### Tuning the transverse strain of In3Ru (P4_2/mnm) through the strain along [001] under uniaxial stress

We determine, through calculations with PET-OMAD-S in UPET 0.3.1, the strain along [001] under uniaxial stress at which the transverse strain of In3Ru (P4_2/mnm) equals 0.98 % within 0.09 %. Because the runs could be performed only at -3, -1.5, +1.5 and +3 %, the search for the wanted value is restricted to these settings.

We begin at -1.5 %, which yields 0.48 %.

The value so far was too low. Because a crystal that is stretched in one direction usually shrinks across it, the next run used -3 %, which gave 0.98 %. The result falls within the tolerance, which ends the search after two runs.